For Ta2Nb3N5 (R-3m), we search for the pressure that gives a volume per atom of 10.36 Å³ within 0.03 Å³. The calculations use PBEsol in VASP 6.6.1. Only the settings 0, 5, 10 and 20 GPa are open to calculation.

At 0 GPa, the first run yields 10.51 Å³. The current result is too high. It is known that pressure lowers the volume per atom. The search accordingly steps to 10 GPa, where the value becomes 10.22 Å³. A straight line through the two latest results crosses the target near 5.2 GPa. We therefore calculate at 5 GPa, the nearest setting, and get 10.36 Å³. With this value inside the tolerance, no further run is needed.